Runs with GFN1-xTB in tblite are used to find the strain along [1-100] under uniaxial stress that brings the band gap of W3MoS8 (P-6m2) to 0.86 eV, within 0.01 eV. Calculations are available only at -0.5, 0, +0.5 and +1 %.

The first run, at 0 %, gives 0.81 eV. Too low, but a single run gives no direction. A second run at +0.5 % gives 0.77 eV. A linear estimate from the last two runs puts the target near -0.62 %. The closest available setting is -0.5 %, which gives 0.86 eV. The result is within the tolerance, and no further run is needed.

The table below lists all runs in the order in which they were made.

| strain (%) | band gap (eV) |
|---|---|
| 0 | 0.81 |
| 0.5 | 0.77 |
| -0.5 | 0.86 |